**Searching over the pressure for a target density in TaVS5 (P2/m)**

Here the aim is to adjust the pressure until the density of TaVS5 (P2/m) comes within 0.03 g/cm³ of 5.32 g/cm³. Each run is a calculation with PBEsol in the unnamed code. The available settings are limited to 0, 2, 4 and 6 GPa, and the answer must be sought among these.

A first calculation is made at 0 GPa. The result is 4.63 g/cm³. The current value is too low. From physics we expect the following: pressure raises the density. Following this, we continue with 2 GPa and obtain 4.82 g/cm³. Assuming a straight line through the two most recent points, we expect the target at about 7.3 GPa. The run at 6 GPa, the nearest available setting, gives 5.30 g/cm³. This is within the tolerance of the target, so the search ends here after three runs.